# Reaching a chosen band gap in BeCdTeSe (P3m1) by adjusting thickness of a film with (11-20) faces

For BeCdTeSe (P3m1), we search for the thickness of a film with (11-20) faces that yields a band gap of 1.82 eV, allowing a deviation of 0.02 eV. Each trial is a calculation with PBE in VASP 6.6.1. The settings available for the runs are limited to 6.2, 8.3, 10.4 and 12.5 Å.

A first calculation at 12.5 Å returns 1.56 eV. With the first setting at the end of the range giving a value that is too low, there is only one direction left in which to look. The search therefore continues with 10.4 Å, which yields 1.65 eV. The direction was correct but the step not large enough, so we continue to 8.3 Å, which gives 1.83 eV. Since this is within the tolerance, no further runs are needed, and the search ends after three runs.